**The minimum direct gap of LaLuY2O6 (P3m1) as a function of strain along [0001] under uniaxial stress**

At which strain along [0001] under uniaxial stress does the minimum direct gap of LaLuY2O6 (P3m1) come to 5.989 eV, within 0.006 eV? I answered this with HSE06@PBE calculations in GPAW. All structures come from an earlier relaxation with PBE, and I used them as they were. The settings are limited to 0, +1.5, +3 and +4.5 %, so any run has to use one of them.

I started at 0 %, which gave 6.079 eV. My first run used a setting at one end of the available range, and its value was already too high. That left only the settings on one side, so I ran +3 % next, which gave 5.986 eV. Since this lies within the tolerance, no further runs were needed. The search took two runs in total.